### Screening of sheets that contain iodine for a target band gap

The band gap of 10 sheets that contain iodine is computed candidate by candidate at the PBE+D3(BJ) level in GPAW 26.7.0 until a value of 1.98 eV within 0.10 eV is obtained.

For each candidate, the mean nearest-neighbour distance obtained in earlier calculations is summarised in the table below.

<table>
<tr><th>candidate</th><th>form</th><th>mean nearest-neighbour distance (Å)</th></tr>
<tr><td>ZrPI</td><td>3 layers</td><td>2.6959</td></tr>
<tr><td>PbI2</td><td>single layer</td><td>3.2437</td></tr>
<tr><td>SbI3</td><td>3 layers</td><td>3.0233</td></tr>
<tr><td>SnPbI6</td><td>single layer</td><td>2.9444</td></tr>
<tr><td>CrI2</td><td>4 layers</td><td>2.7427</td></tr>
<tr><td>YSbI6</td><td>single layer</td><td>3.0236</td></tr>
<tr><td>GaCuI4</td><td>single layer</td><td>2.8060</td></tr>
<tr><td>SrIF</td><td>single layer</td><td>2.8138</td></tr>
<tr><td>Tl2Pt4Bi3I3</td><td>2 layers</td><td>2.7639</td></tr>
<tr><td>CuAgI2</td><td>2 layers</td><td>2.7134</td></tr>
</table>

Among sheets that contain iodine, a larger band gap has mostly been found together with a larger mean nearest-neighbour distance in earlier work. The selection is guided accordingly.

For ZrPI, chosen as the starting candidate, the band gap is found to be 0.00 eV. As the result is too low, SnPbI6 is calculated next, its mean nearest-neighbour distance of 2.9444 Å being larger. It yields 0.77 eV. Since this result is too low, a crystal with a larger mean nearest-neighbour distance is selected next: SbI3, with 3.0233 Å, which gives 2.05 eV. This crystal is therefore the one sought, and the search was ended after three runs.